The task here is to find the biaxial strain in the (001) plane at which HfTiPb2O6 (Pmm2) has a mean nearest-neighbour distance of 2.0457 Å, allowing 0.0008 Å either way. The calculations use PET-MAD-S 1.6+D3(BJ) in UPET 0.3.1. For this question, I am limited to 0, +0.8, +1.6 and +2.4 %.

I begin at 0 %, which gives 2.0349 Å. My result is too low at this point. Since stretching a crystal usually moves its atoms apart, the next setting should be +0.8 %. It gives 2.0402 Å.

A straight line through the last two runs reaches the target at about +1.63 %. The nearest setting available is +1.6 %, which gives 2.0452 Å. This result lies within the tolerance of the target value, so no further run is needed.